## Share of Sb replaced by Bi and the density of B2SbAs (P-4m2)

At which share of Sb replaced by Bi does the density of B2SbAs (P-4m2) reach 6.53 g/cm³, within 0.09 g/cm³? Calculations with PBE in GPAW answer this. The available settings are 0, 25, 50, 75 and 100 %. No others can be used.

A first run at 0 % gives 5.65 g/cm³.

The search started from an extreme setting. That run gave a value that was too low. All remaining settings therefore lie on one side. The next choice was 25 %, which gave 6.11 g/cm³.

By a linear estimate from the last two runs, the target lies near 48 %. The closest setting is 50 %. Its result is 6.56 g/cm³.

This is close enough to the target of 6.53 g/cm³. The search stops here.